Picking out one of the crystals that contain platinum by its density of states near the Fermi level

The task: find, among 12 crystals that contain platinum, a crystal whose density of states near the Fermi level is 0.30 states/eV per atom, within 0.02 states/eV per atom. Each candidate gets its own WC calculation in Elk 10.4.9. r2SCAN supplies the relaxed structures on which these calculations rest.

The mean atomic mass is known for all candidates. The table collects it.

```
candidate      structure  mean atomic mass (u)
CoPtSi4           P4/mmm                  61.1
Hg2Pt             P4/mmm                 198.8
AuPt                R-3m                 196.0
PtRu2W              Amm2                 145.3
CoPtW2              Pmm2                 155.4
Pt3W              I4/mmm                 192.3
ScGaPt2          Heusler                 126.2
Cu2Pt        cubic Laves                 107.4
Al2Pt       antifluorite                  83.0
Al4NiCuPt2          Cmmm                  77.5
Al3NiCuPt           P4mm                  66.4
AgPt                R-3m                 151.5
```

Among crystals that contain platinum, a higher mean atomic mass mostly goes with a higher density of states near the Fermi level, according to earlier results. This guides our next pick.

We begin the search with CoPtW2 and obtain 0.58 states/eV per atom. Too high. A lower mean atomic mass should help, so we try Al3NiCuPt (66.4 u) and get 0.30 states/eV per atom. The result lies within the tolerance of the target, which makes this the crystal we seek.